The question is which of 15 crystals that contain gold has a density of 11.512 g/cm³, within 0.300 g/cm³. The density is calculated with r2SCAN in VASP, one candidate at a time.

The mean atomic mass of each candidate is already known and is listed in the following table.

```json
[
  {"candidate": "Au3Se2", "structure": "P-42_1m", "mean atomic mass (u)": 149.77},
  {"candidate": "Au2PdSn", "structure": "Heusler", "mean atomic mass (u)": 154.77},
  {"candidate": "NaAuTe4", "structure": "P2/c", "mean atomic mass (u)": 121.73},
  {"candidate": "Al2AgAu", "structure": "P-1", "mean atomic mass (u)": 89.70},
  {"candidate": "Ga3Au", "structure": "Pm-3n", "mean atomic mass (u)": 101.53},
  {"candidate": "InCu2AgAu2", "structure": "I4mm", "mean atomic mass (u)": 123.95},
  {"candidate": "AuPd", "structure": "P4/nmm", "mean atomic mass (u)": 151.69},
  {"candidate": "AuPd5C2", "structure": "C2", "mean atomic mass (u)": 94.14},
  {"candidate": "LaInAu2O4", "structure": "C2/m", "mean atomic mass (u)": 88.96},
  {"candidate": "NaAu2", "structure": "cubic Laves", "mean atomic mass (u)": 138.98},
  {"candidate": "In3Cu2Au2Sn", "structure": "Pmm2", "mean atomic mass (u)": 123.03},
  {"candidate": "AgAu", "structure": "R-3m", "mean atomic mass (u)": 152.42},
  {"candidate": "ScAuSi", "structure": "P-6m2", "mean atomic mass (u)": 90.00},
  {"candidate": "Mg5Au", "structure": "R32", "mean atomic mass (u)": 53.08},
  {"candidate": "ZnAu2SiS4", "structure": "I-42m", "mean atomic mass (u)": 76.96}
]
```

In earlier results for crystals that contain gold, the mean atomic mass and the density mostly rise together, and this relation guided which candidate came next.

A calculation for In3Cu2Au2Sn, the first candidate, yields 10.403 g/cm³. Too low a value calls for a higher mean atomic mass, so NaAu2, with 138.98 u, follows and gives 11.446 g/cm³. Its result meets the target of 11.512 g/cm³ within the tolerance, which identifies it as the crystal sought.